A search among crystals that contain chlorine for a prescribed mean nearest-neighbour distance

Using GPAW at the PBEsol+D3 level, we calculate the mean nearest-neighbour distance of 9 crystals that contain chlorine one at a time until a value of 2.344 Å, within 0.040 Å, is found.

Known values of the mean atomic mass for all candidates are summarised as follows.

| candidate | mean atomic mass (u) |
|---|---|
| CsKICl (P4/mmm) | 83.6 |
| ZnCl2 (Pnnm) | 45.4 |
| BeBrCl (Ima2) | 41.5 |
| CaCl2 (Pnnm) | 37.0 |
| CsSrCl3 (cubic perovskite) | 65.4 |
| AlCl3 (C2/m) | 33.3 |
| CsPbCl3 (cubic perovskite) | 89.3 |
| KClF2 (R-3m) | 28.1 |
| NaClF2 (R-3m) | 24.1 |

Earlier results for crystals that contain chlorine indicate that those with a higher mean atomic mass mostly also have a larger mean nearest-neighbour distance, and this trend guides the choice of candidates.

1. The first candidate, CsSrCl3, gives a mean nearest-neighbour distance of 3.017 Å.
2. Since the result lies above the target, the next candidate should have a lower mean atomic mass. The choice is AlCl3 (33.3 u), giving 2.318 Å.

This crystal therefore meets the criterion of 2.344 Å, and the search concludes after two runs.